### Mean nearest-neighbour distance of ZnBeS2 (R3m) as a function of biaxial strain in the (0001) plane

This memo describes a search for the biaxial strain in the (0001) plane at which ZnBeS2 (R3m) has a mean nearest-neighbour distance of 2.1606 Å, with a tolerance of 0.0010 Å. The calculations use PBEsol in Quantum ESPRESSO. Calculations are available only at the following settings: -1.6, -0.8, 0, +0.8 and +1.6 %.

The starting point is 0 %. The result there is 2.1497 Å. The value so far is too low. Since stretching a crystal usually moves its atoms apart, the next run uses +1.6 %, which gives 2.1606 Å. This is within the tolerance of the target, and the search ends.